# Finding the right thickness of a hydrogen-capped film with (110) faces for a chosen electron affinity in Sn (diamond)

Calculations with rVV10, run in VASP 6.6.1, are used here to find the thickness of a hydrogen-capped film with (110) faces that brings the electron affinity of Sn (diamond) to 4.62 eV within 0.04 eV. The structures themselves come from an earlier relaxation with PBE. Runs are possible at 4.7, 7, 9.4 and 11.7 Å, and at no other settings.

A first calculation is made at 9.4 Å. It returns 4.43 eV. The value is below the target. With a single point the direction is unclear, so the next run is at 7 Å, giving 4.19 eV. That move led away from the target. Turning around, a run at 11.7 Å yields 4.61 eV. This run at 11.7 Å gives 4.61 eV, close enough to 4.62 eV. The search took three runs.